Using PBEsol in CP2K 2026.2, we looked for the pressure at which the band gap of GaP (R-3m) comes to 0.67 eV, allowing a deviation of 0.01 eV. Calculations are available only at 0, 4, 8 and 12 GPa, so the answer is limited to these settings.

The search began at 4 GPa, where the value is 0.71 eV. This is too high, and since one run does not show which way to go, we made a second run at 8 GPa, which gives 0.65 eV. None of the available settings gives a result within the tolerance of the target. The target, 0.67 eV, sits between the results at the adjacent settings 4 GPa and 8 GPa. The closer one is 8 GPa, at 0.65 eV, and linear interpolation places the target at roughly 6.7 GPa.